Question: at which share of Si replaced by Ge does the volume per atom of SiO2 (P6_3/mmc) reach 19.617 Å³, within 0.200 Å³? Calculations with SevenNet-0 in SevenNet 0.13.0 are used to answer it. Runs are available only at 0, 25, 50, 75 and 100 %.

Run 1 was made at 50 % and gave 19.132 Å³.

A second point is needed to find the direction, as the value is too low. At 100 % it is 21.255 Å³.

Since the results at 50 % and 100 % bracket the target, the next run is at 75 %, which lies between them. Result: 20.143 Å³.

No available setting meets the target. Neighbours 50 % and 75 % bracket 19.617 Å³, yet both miss the tolerance. Closest: 50 %, at 19.132 Å³. Linear interpolation puts the target at about 62 %.

For reference, the runs are tabulated here in the sequence in which they were carried out.

```
share replaced (%)  volume per atom (Å³)
50                                19.132
100                               21.255
75                                20.143
```